Which strain along [100] under uniaxial stress gives BaSrIn2O5 (Cc) a volume per atom of 16.93 Å³, to within 0.01 Å³? SevenNet-0 runs in SevenNet settle this. Runs are possible only at the following settings: 0, +0.5, +1 and +1.5 %.

At +1 % the first run gives 16.99 Å³. The result so far is too high. As stretching a crystal usually gives it more volume, the search moves to +0.5 %, which yields 16.96 Å³.

A straight line through the last two runs reaches the target at about 0.00 %. The nearest available setting is 0 %, which gives 16.93 Å³. That is within the tolerance. The search stops here, after three runs.